From 12 crystals that contain gallium, a crystal is to be identified whose minimum direct gap is 0.629 eV, within 0.100 eV. The minimum direct gap is obtained one candidate at a time from PBE calculations in Quantum ESPRESSO. For each candidate, the mean nearest-neighbour distance has already been calculated. The values are as follows.

```
candidate           mean nearest-neighbour distance (Å)
Sr2TaGaO6 (C2/m)                                  2.108
LaYGa2O6 (R32)                                    2.060
GaN (NiAs type)                                   2.153
Ga6AsP5 (P3m1)                                    2.397
Sc2AlGaN4 (Pmm2)                                  2.006
SrGa2P2 (P6_3/mmc)                                2.590
Ga2InN3 (Immm)                                    2.138
ScGaN2 (Pna2_1)                                   2.002
YGaO3 (R-3c)                                      2.037
GaIn3P4 (Cm)                                      2.484
Al2GaSbAs2 (I-4m2)                                2.533
GaAlN2 (P4/mmm)                                   2.088
```

The choice is guided by earlier results for crystals that contain gallium: where the mean nearest-neighbour distance is larger, the minimum direct gap mostly takes a smaller value.

Starting with YGaO3, the calculated minimum direct gap is 3.769 eV.

The result lies above the target. The next choice is therefore Al2GaSbAs2, whose mean nearest-neighbour distance of 2.533 Å is larger. Its result is 0.759 eV.

A straight line through the last two results puts the target at a mean nearest-neighbour distance of about 2.554 Å. Of the crystals left, SrGa2P2 comes nearest, with 2.590 Å. It gives 0.336 eV.

Since the required mean nearest-neighbour distance should lie between 2.533 Å and 2.590 Å, as the results and the guiding rule indicate, and since no untried candidate has a mean nearest-neighbour distance in that interval, the search closes without a result. The closest value found was Al2GaSbAs2's, 0.759 eV.